Using SCAN in GPAW, we calculate the band gap of one candidate after another from 13 crystals of three elements until one comes within 0.100 eV of 3.546 eV. The crystal structures had been relaxed beforehand with another method, r2SCAN.

The mean atomic mass is already known for every candidate and is listed in the table below.

```
candidate  structure  mean atomic mass (u)
YAlO3           P3m1                  32.8
LaZn3Si2      P6/mmm                  65.2
Hf2TiO6        P-3m1                  55.6
GaPO4         P3_121                  27.4
Cd2HgS3         P3m1                  86.9
La3TiO6        P-62m                  56.1
Ge2SnO6         C222                  40.0
Ge7Te6Se          R3                  96.6
HfTaN             Pm                 124.5
Rh3Pb2Se2       R-3m                 125.9
HfTiO4        P2_1/m                  48.4
Cs2SnCl6       Fm-3m                  66.4
Y3GaC          Pm-3m                  69.7
```

Earlier results for crystals of three elements show that those with a higher mean atomic mass mostly have a smaller band gap. This guides the choice of the next candidate.

The first candidate is Cd2HgS3, whose band gap comes out as 0.674 eV. As the result lies below the target, the next choice is YAlO3, with a lower mean atomic mass of 32.8 u. It gives 3.498 eV. This crystal is therefore the one we were looking for, and no further candidates need checking.